## Determination of the pressure yielding a specified band gap for GaAgTe2 (I-42d)

A band gap of 1.26 eV, within 0.01 eV, was sought for GaAgTe2 (I-42d) by varying the pressure. All runs were performed with HSE06 in VASP 6.6.1. Only the values 0, 0.5, 1 and 2 GPa can be sampled in the calculations.

At 0 GPa, the first calculation yielded 1.19 eV. Since the first run, at the outermost setting, gave too low a value, only one direction was left open. Accordingly, 0.5 GPa was examined next, and 1.23 eV was obtained.

A linear estimate from the last two runs places the target near 0.88 GPa. The run was made at 1 GPa, the closest setting available, and gave 1.26 eV. The target of 1.26 eV was thus met within the tolerance, and no further runs were made.